This problem asks for the strain along [010] under uniaxial stress that brings the minimum direct gap of ZrHfO4 (Pmmn) to 4.16 eV, within 0.01 eV. Each run is a PBE calculation in VASP 6.6.1. Runs are possible at 0, +1, +2 and +3 %, and at no intermediate or other setting.

The first run, at +3 %, gives 4.08 eV. The first run, at the extreme setting, gave a value that was too low, which leaves only one direction open. The run at +1 % comes next and yields 4.16 eV. This result is acceptable within the tolerance, which ends the search.